It is to be found which of 14 crystals that contain cadmium reaches a transverse speed of sound of 1.41 km/s to within 0.05 km/s. For this, PBE calculations in the unnamed plane-wave code are run on one candidate at a time. Values of mean nearest-neighbour distance from earlier calculations are given below for each candidate.

| candidate | mean nearest-neighbour distance (Å) |
|---|---|
| ZnCdAs4 (F222) | 2.530 |
| ZnCdP4 (F222) | 2.325 |
| Na2CdPb (F-43m) | 3.250 |
| CaLa2CdAg4 (P4/mmm) | 3.191 |
| CdPbTe2 (R-3m) | 3.129 |
| ZnCdO2 (P-4m2) | 2.064 |
| ZnCdSe2 (R3m) | 2.533 |
| Nb2ZnCdO7 (C2) | 1.915 |
| CdHg2Te2Se (P3m1) | 2.791 |
| Cd6TeSe2S3 (P31m) | 2.614 |
| Zn3Cd3Se5S (P3m1) | 2.515 |
| NbVZnCdO7 (P1) | 1.831 |
| Cd2SnO4 (spinel) | 2.099 |
| CdPb4Te2Se3 (Cm) | 3.079 |

In choosing candidates, use is made of earlier results for crystals that contain cadmium, in which a lower transverse speed of sound was mostly found where the mean nearest-neighbour distance was larger.

1. A first calculation was made for Zn3Cd3Se5S, giving 1.94 km/s.
2. That is too high, so the next candidate should have a larger mean nearest-neighbour distance: CdPb4Te2Se3, with a mean nearest-neighbour distance of 3.079 Å. It gives 1.31 km/s.
3. The value is too low. The search moves to a smaller mean nearest-neighbour distance. For Cd6TeSe2S3, with 2.614 Å, the result is 1.74 km/s.
4. The last result lies above the target, which points to a crystal with a larger mean nearest-neighbour distance. CdHg2Te2Se, at 2.791 Å, produces 1.39 km/s.

Since this crystal meets the target, it is taken as the result of the search, which required four runs.